Finding a target substitution energy among bismuth-doped crystals

Goal: among 13 bismuth-doped crystals, one with a substitution energy of 2.21 eV, within 0.10 eV. I run PBE in VASP on the candidates one after the other. Here is the distance to the site's neighbours of each candidate, as known from earlier work:

```json
[
  {"candidate": "HfSnO4", "crystal structure": "Cmmm", "defect": "Bi-doped, +1.6% biaxial strain in the (100) plane, cell of 24 atoms", "mean distance to neighbours (Å)": 2.24},
  {"candidate": "AlGa2As3", "crystal structure": "P3m1", "defect": "Bi-doped, cell of 24 atoms", "mean distance to neighbours (Å)": 2.67},
  {"candidate": "AuSb2", "crystal structure": "Pa-3", "defect": "Bi-doped, cell of 24 atoms", "mean distance to neighbours (Å)": 2.92},
  {"candidate": "SiSn3O8", "crystal structure": "Cmmm", "defect": "Bi-doped, cell of 24 atoms", "mean distance to neighbours (Å)": 2.20},
  {"candidate": "Cd4Hg2Se5S", "crystal structure": "P3m1", "defect": "Bi-doped, cell of 36 atoms", "mean distance to neighbours (Å)": 2.89},
  {"candidate": "Hf3Ge3N8", "crystal structure": "P-6", "defect": "Bi-doped, cell of 28 atoms", "mean distance to neighbours (Å)": 2.20},
  {"candidate": "IrTeSe", "crystal structure": "R3", "defect": "Bi-doped, cell of 24 atoms", "mean distance to neighbours (Å)": 2.76},
  {"candidate": "Cd6SeS5", "crystal structure": "P3m1", "defect": "Bi-doped, cell of 36 atoms", "mean distance to neighbours (Å)": 2.82},
  {"candidate": "AlGaCdS4", "crystal structure": "P2", "defect": "Bi-doped, cell of 28 atoms", "mean distance to neighbours (Å)": 2.76},
  {"candidate": "ZrTiGe2O8", "crystal structure": "Immm", "defect": "Bi-doped, cell of 36 atoms", "mean distance to neighbours (Å)": 2.20},
  {"candidate": "Cu2HgSiSe4", "crystal structure": "I-4", "defect": "Bi-doped, cell of 32 atoms", "mean distance to neighbours (Å)": 2.77},
  {"candidate": "Ag2PdO2", "crystal structure": "Immm", "defect": "Bi-doped, cell of 35 atoms", "mean distance to neighbours (Å)": 2.38},
  {"candidate": "InSbTe3", "crystal structure": "–", "defect": "Bi-doped, sheet, cell of 20 atoms", "mean distance to neighbours (Å)": 3.19}
]
```

For bismuth-doped crystals, earlier results suggest that when the distance to the site's neighbours is larger, the substitution energy is mostly lower. That guides my next pick.

First run: Bi-doped AlGa2As3, with a substitution energy of 1.21 eV. Below target. Next candidate: Bi-doped Ag2PdO2, distance to the site's neighbours 2.38 Å, which is smaller. It gives −0.24 eV. The result for Bi-doped Ag2PdO2 moved away from the target, against the rule of thumb, so the distance to the site's neighbours is not all that counts. To bring the value up I chose Bi-doped SiSn3O8, whose distance to the site's neighbours of 2.20 Å is smaller. Its result is 2.77 eV. By a straight line through the last two points, the target lies at a distance to the site's neighbours of about 2.23 Å. Of the candidates left, Bi-doped HfSnO4 is closest with 2.24 Å. It gives 2.26 eV. Close enough to 2.21 eV. This is the one.